Selection from crystals that contain tin on the basis of formation energy

This memo sets out a search among 11 crystals that contain tin for a formation energy of −0.4458 eV/atom within 0.0900 eV/atom, calculating one candidate at a time with PBEsol in CP2K. Values of volume per atom from earlier calculations are available for all candidates and are given here.

| candidate | volume per atom (Å³) |
|---|---|
| Si6GeSn5 (P3m1) | 26.82 |
| CoNiSnS4 (Cm) | 18.10 |
| Ti6AlSnC2 (Fm-3m) | 14.65 |
| VSnO4 (Cmmm) | 11.24 |
| Cs3RbAu7Sn2 (R3m) | 31.19 |
| SrSnO3 (Imma) | 13.69 |
| Ge3SnSe4 (Cmmm) | 23.53 |
| Cs4Au7Sn2 (R-3m) | 31.42 |
| Ta2Sn2O7 (Fd-3m) | 13.63 |
| Cu4PdSn (C2) | 13.81 |
| Pd5SnPb (R3m) | 17.98 |

Past results for crystals that contain tin suggest that a larger volume per atom mostly means a higher formation energy, and this is used to guide the search.

The first candidate is VSnO4, with a formation energy of −1.9161 eV/atom.

Next comes Ge3SnSe4, chosen for its larger volume per atom of 23.53 Å³ because the last result was too low, and it yields −0.3207 eV/atom.

Being too high, this points towards a smaller volume per atom. The candidate CoNiSnS4, with a volume per atom of 18.10 Å³, gives −0.4058 eV/atom.

The result lies within tolerance of the target of −0.4458 eV/atom, so the search closes with this crystal.